## On the biaxial strain in the (001) plane needed for a given mean nearest-neighbour distance in W2Se3S (Cm)

Which biaxial strain in the (001) plane gives W2Se3S (Cm) a mean nearest-neighbour distance of 2.489 Å, within 0.001 Å, is determined here by calculations with rev-vdW-DF2 in Quantum ESPRESSO. Runs could be performed at 0, +0.8, +1.6 and +2.4 % and at no other settings.

Starting at 0 %, the value obtained is 2.479 Å. Here the value was too low, and stretching a crystal usually moves its atoms apart. The next setting chosen on that basis was +0.8 %, giving 2.484 Å. Drawing a straight line through the last two results puts the target near +1.60 %, so the next run is at +1.6 %, the closest setting available. It gives 2.489 Å. The result falls within the tolerance, which concluded the search.